Finding the strain along [110] under uniaxial stress at which ScAl3N4 (P-43m) reaches a target uniaxial stress

Calculations with PET-MAD-S 1.6+D3(BJ) in UPET are used to find the strain along [110] under uniaxial stress that brings the uniaxial stress of ScAl3N4 (P-43m) to -2.1 GPa, within 0.4 GPa. Calculations can be done at -1.6, -0.8, +0.8 and +1.6 % and at no other setting.

A first calculation at +1.6 % yields 3.7 GPa.

It is known that more stretching needs more tensile stress. With the current value too high, the search continues at -0.8 %, which yields -2.1 GPa.

This is within the tolerance, and the search ends.